This search concerned the biaxial strain in the (10-10) plane needed for Cs3AgO (P6_3/mmc) to reach a volume per atom of 37.401 Å³, within 0.090 Å³. The volume per atom was calculated with PBEsol, using GPAW 26.7.0. The calculations were restricted to the settings -3, -2, -1 and 0 %, and no other values were accessible.

The first run, at -1 %, gave 37.984 Å³. At this stage the result was too high. It is known that stretching a crystal usually gives it more volume, so the search moved to -2 %. There the value was 37.377 Å³. The search was therefore finished, having reached 37.401 Å³ within the tolerance.